At which biaxial strain in the (001) plane does the Fermi velocity of MnAu2 (I4/mmm) reach 7.958 ×10⁵ m/s, within 0.020 ×10⁵ m/s? Calculations with PBEsol in ABINIT 10.8.3 answer this question. Runs are restricted to 0, +0.8, +1.6 and +2.4 %, and no intermediate settings can be computed.

With the first setting, 0 %, the value is 8.092 ×10⁵ m/s.

Because the opening run already used the outermost setting and came out too high, the search could move in one direction only. The next run used +1.6 %, with the result 7.784 ×10⁵ m/s.

According to a straight line through the last two runs, about +0.70 % should meet the target. The run at +0.8 %, the closest setting, gives 7.947 ×10⁵ m/s.

That is close enough to 7.958 ×10⁵ m/s, so the search stops after three runs.

For reference, the complete set of runs is tabulated here in chronological order.

| strain (%) | mean Fermi velocity (×10⁵ m/s) |
|---|---|
| 0 | 8.092 |
| 1.6 | 7.784 |
| 0.8 | 7.947 |